**Dependence of the minimum optical phonon frequency of In2WO6 (P4_2/mnm) on the biaxial strain in the (001) plane**

Calculations with PBE, performed in the unnamed code, are used to find the biaxial strain in the (001) plane at which In2WO6 (P4_2/mnm) has a minimum optical phonon frequency of 56.35 cm⁻¹, allowing a deviation of 0.40 cm⁻¹. Calculations are available only at the settings -2, -1, 0, +1 and +2 %.

The search begins at 0 %, where the result is 58.90 cm⁻¹. A second point is needed, as the value is too high but one run cannot show which way to go. At -1 %, the result is 60.66 cm⁻¹. The last two results, joined by a straight line, point to about +1.4 %. Since the nearest available setting is +1 %, the next run is made there. It gives 56.55 cm⁻¹. Since this value is within the tolerance of the target value, no further runs are needed.